Screening crystals of space group Pm for a chosen density of states near the Fermi level

Question: which of the 11 crystals of space group Pm has a density of states near the Fermi level of 0.493 states/eV per atom, within 0.010 states/eV per atom? I calculate the density of states near the Fermi level with r2SCAN+rVV10 in VASP, one candidate at a time. The geometries come from an earlier relaxation with r2SCAN+D3(BJ).

I already have the mean atomic mass for each of them:

```
candidate   mean atomic mass (u)
TaSnSe2S2                  86.95
Pt2Se3S                   109.86
NbRhTe2Se2                101.49
TiPtTeSe3                 101.24
ReMoS4                     68.40
TaSnSeS3                   79.14
TiPtTe2Se2                109.35
PdPtTe2S2                 103.47
HfTiTe2Se2                106.58
ReMoSeS3                   76.22
TiSnSe3S                   72.59
```

Among crystals of space group Pm, a higher mean atomic mass has mostly gone with a lower density of states near the Fermi level in earlier results, so I let the mean atomic mass guide my choice.

1. I begin with TiSnSe3S and get 0.231 states/eV per atom.
2. Too low, so next a crystal with a lower mean atomic mass: ReMoS4, at 68.40 u. It gives 0.500 states/eV per atom.

It matches 0.493 states/eV per atom within the tolerance, so this is the crystal I wanted.